This brief looks for the strain along [001] under uniaxial stress at which Zr2HfTiO8 (P-42m) has a density of 7.02 g/cm³, to within 0.01 g/cm³. The calculations use PET-OMAD-S and are run with UPET. For reference, the available settings are -3, -2, -1 and 0 %, and no others.

Starting at 0 %, the calculation gives 6.96 g/cm³. So far the result is too low, and stretching a crystal usually lowers its density. The search therefore continues with -1 %, and the value becomes 6.99 g/cm³. The last two points define a straight line that meets the target at about -2.0 %. At -2 %, the closest available setting, the value is 7.02 g/cm³. That is close enough to the target of 7.02 g/cm³, and the search stops here.